Finding a set maximum zone-centre phonon frequency without LO shift among crystals that contain silicon

This search covers 9 crystals that contain silicon. The target maximum zone-centre phonon frequency without LO shift is 412.91 cm⁻¹, within 20.00 cm⁻¹. Candidates are calculated one after the other with WC in SIESTA 5.4.2. For each candidate, earlier calculations provide the mean nearest-neighbour distance. These values are listed below.

```
candidate          mean nearest-neighbour distance (Å)
HfSi (Cmmm)                                       2.71
BaSi2 (CdI2 type)                                 2.72
NiSi2 (fluorite)                                  2.35
TiSi (Cmmm)                                       2.62
NbSi (Cmmm)                                       2.59
Hf2SiGeO8 (I-4)                                   1.80
SnSiO4 (Cmmm)                                     1.85
ZrSi (Cmmm)                                       2.73
SiGeO4 (Cmmm)                                     1.82
```

The choice uses a trend seen before in crystals that contain silicon. Crystals of this kind with a larger mean nearest-neighbour distance mostly have a lower maximum zone-centre phonon frequency without LO shift.

The search starts with ZrSi. Result: 329.65 cm⁻¹.

This is too low. The next choice is NbSi, whose mean nearest-neighbour distance is smaller, at 2.59 Å. It gives 406.86 cm⁻¹.

NbSi gives 406.86 cm⁻¹. This meets the target of 412.91 cm⁻¹, after two runs.